Locating the strain along [010] under uniaxial stress that yields the required transverse strain in AuPdSn8 (C222)

The aim is to find the strain along [010] under uniaxial stress at which the transverse strain of AuPdSn8 (C222) reaches 0.25 %, to within 0.05 %. This is determined from calculations with PBEsol in the unnamed code. The settings open to calculation are limited to -1.6, -0.8, +0.8 and +1.6 %.

The initial calculation, at +0.8 %, returns -0.26 %.
At this stage the result is too low. It is known that a crystal that is stretched in one direction usually shrinks across it, so the search moved to -0.8 %, which gave 0.26 %.
As this is within the tolerance around the target, the search ends.